At which biaxial strain in the (110) plane does the in-plane stress of Al (fcc) reach 0.703 GPa, give or take 0.100 GPa? Calculations with PET-OMAD-S in UPET 0.3.1 can answer that. The choice is limited to the settings that can actually be calculated, namely -1, -0.5, +0.5 and +1 %.

To begin with, a run at -0.5 % gives -0.733 GPa. Physics gives a clear hint here, since more stretching needs more tensile stress. As the value so far is too low, the next step is +1 %, which yields 1.407 GPa. The last two runs, joined by a straight line, reach the target at roughly +0.51 %. So the next run is at +0.5 %, the nearest setting available, giving 0.717 GPa. This meets the target of 0.703 GPa within the tolerance, so no further runs are needed. In all, the search took three runs.